### Tuning the minimum optical phonon frequency of Sr2SiCO6 (R32) through the biaxial strain in the (0001) plane

The question was what biaxial strain in the (0001) plane brings the minimum optical phonon frequency of Sr2SiCO6 (R32) to 84.84 cm⁻¹, give or take 0.70 cm⁻¹. I searched for the answer with PBE in VASP. Of all the settings, only 0, +1, +2 and +3 % are open to me for runs.

The first calculation was at +2 %. It came out at 79.72 cm⁻¹.
The result fell short of the target. I needed a second point to find the direction, so I tried +3 %. That gave 84.76 cm⁻¹.
This is close enough to 84.84 cm⁻¹, and the search ended with that run.